# Finding the biaxial strain in the (110) plane that gives TiCu (P4/nmm) a chosen density

We want to know at which biaxial strain in the (110) plane the density of TiCu (P4/nmm) comes to 6.68 g/cm³, allowing a deviation of 0.01 g/cm³. Calculations with PBEsol in SIESTA 5.4.2 give the answer. Keep in mind that the settings are fixed in advance. Only -0.75, 0, +0.75 and +1.5 % can be used.

As a starting point, we take 0 %. The result is 6.70 g/cm³. To correct a value that is too high, we use the fact that stretching a crystal usually lowers its density. This leads to +1.5 %, and the run gives 6.58 g/cm³.

The target is bracketed by the runs at 0 % and +1.5 %. A run at +0.75 %, in between, gives 6.64 g/cm³. Here the search stops without success. The results for the neighbouring settings 0 % and +0.75 % fall on opposite sides of 6.68 g/cm³, and both miss the tolerance. The closer one is 0 %, at 6.70 g/cm³. A straight-line estimate between them gives about +0.25 %.